Crystals that contain niobium with a prescribed Young's modulus

Which of 10 crystals that contain niobium reaches a Young's modulus of 363.1 GPa, within 9.0 GPa? Each candidate is calculated in turn with PET-MAD-S 1.6 in UPET. Earlier calculations give the mean nearest-neighbour distance of each candidate, as listed in the table below.

<table>
<tr><th>candidate</th><th>structure</th><th>mean nearest-neighbour distance (Å)</th></tr>
<tr><td>TiNbSi2</td><td>Pmmm</td><td>2.590</td></tr>
<tr><td>ZrTiNb4Si12</td><td>P2</td><td>2.556</td></tr>
<tr><td>Zr3Nb3C2N4</td><td>P4mm</td><td>2.225</td></tr>
<tr><td>NbVMo2O8</td><td>P2/m</td><td>1.962</td></tr>
<tr><td>Nb2GeSe</td><td>Imm2</td><td>2.623</td></tr>
<tr><td>TaNbC2</td><td>P321</td><td>2.143</td></tr>
<tr><td>NbAl10W</td><td>P321</td><td>2.758</td></tr>
<tr><td>HfNb</td><td>Cm</td><td>2.858</td></tr>
<tr><td>YNbSi2</td><td>Pmn2_1</td><td>2.577</td></tr>
<tr><td>TaNbVCN2</td><td>Amm2</td><td>2.072</td></tr>
</table>

In crystals that contain niobium, as earlier results show, the Young's modulus mostly falls as the mean nearest-neighbour distance rises, being lower where the mean nearest-neighbour distance is larger, and the choice follows this. Starting with ZrTiNb4Si12, the result is 302.9 GPa. The result is too low, which points to a smaller mean nearest-neighbour distance. The next candidate is therefore Zr3Nb3C2N4, with a mean nearest-neighbour distance of 2.225 Å, and it gives 309.4 GPa. Since the result is too low, TaNbVCN2 is taken next, with its smaller mean nearest-neighbour distance of 2.072 Å. It gives 373.2 GPa. A linear estimate from the last two results places the target near a mean nearest-neighbour distance of 2.096 Å. The closest remaining candidate is TaNbC2 (2.143 Å), which gives 366.7 GPa. This crystal matches the target, and the search ends here.